This section determines the biaxial strain in the plane normal to [001] required for ZrS2 (CdI2 type) to reach a pressure of -1.99 GPa within 0.20 GPa. All runs were performed in the unnamed code at the PBE+D3(BJ) level. The runs are restricted to the settings -3, -2, -1.5, -1, -0.5, +0.5, +1, +1.5, +2, +2.5 and +3 %.

An initial calculation at +3 % resulted in -2.87 GPa.

As the result is too low and stretching a crystal lowers the pressure in it, the search was moved accordingly. With +1.5 %, -1.51 GPa was obtained.

Joining the last two results by a straight line puts the target at roughly +2.03 %. At +2 %, the nearest available setting, the result was -1.98 GPa.

This lies within the tolerance, and the search was completed.